**Matching a target formation energy within crystals of three elements**

A formation energy of −2.70 eV/atom, within 0.07 eV/atom, is sought among 8 crystals of three elements. The formation energy of each candidate is obtained separately from an r2SCAN calculation in the unnamed plane-wave code. Values of the volume per atom from earlier calculations are available for all candidates and are shown below.

```
candidate	volume per atom (Å³)
AlGaO3 (R-3)	9.059
Ti3AlRu8 (R3m)	15.030
W3MoO12 (P4mm)	13.990
GaIn2As3 (Imm2)	26.466
Rb5AgTe3 (P-62m)	49.210
Ti3Co2Si3 (Cmcm)	13.418
Ta5C2N3 (R-3m)	10.875
ZrV3N4 (Pm-3m)	9.647
```

Within crystals of three elements, previous results suggest that a larger volume per atom usually comes with a higher formation energy, so the volume per atom serves as a guide.

The first candidate is Rb5AgTe3, with a calculated formation energy of −0.95 eV/atom. To bring the result down, a crystal with a smaller volume per atom is needed, and GaIn2As3, with a volume per atom of 26.466 Å³, gives −0.40 eV/atom. The rule of thumb fails for GaIn2As3, whose result lies further from the target than before. Evidently the volume per atom is not the only factor, and the search proceeds. Since the result lies above the target, the next candidate should have a smaller volume per atom. The crystal AlGaO3, with 9.059 Å³, gives −2.69 eV/atom. This meets the target of −2.70 eV/atom within the tolerance, so this crystal is the match, after three runs.